**Selecting a crystal from crystals of space group I-42d by its maximum zone-centre phonon frequency without LO shift**

This part of the report searches 11 crystals of space group I-42d for one with a maximum zone-centre phonon frequency without LO shift of 326 cm⁻¹, within 20 cm⁻¹, and the maximum zone-centre phonon frequency without LO shift of each candidate is calculated in turn with PBEsol in VASP. For each of the candidates, the bulk modulus had already been calculated previously, and the values are listed below.

```
candidate	bulk modulus (GPa)
LiGaS2	47.3
TlAgSe2	49.8
AlCuSe2	73.3
BSi2As	111.5
CuBSe2	101.0
In2AsP	60.7
AgPN2	199.8
AgGaS2	72.6
LiInTe2	26.1
GaCuTe2	56.0
GaAlP2	85.9
```

Since earlier results for crystals of space group I-42d show that a higher bulk modulus generally comes with a higher maximum zone-centre phonon frequency without LO shift, this was used as a guide in the search.

The first candidate is GaAlP2, whose maximum zone-centre phonon frequency without LO shift comes out as 439 cm⁻¹. As this is too high, a crystal with a lower bulk modulus was needed, so In2AsP (bulk modulus of 60.7 GPa) came next and gave 315 cm⁻¹. Since this result lies within the tolerance, this crystal is the one being looked for, and the search was complete after two runs.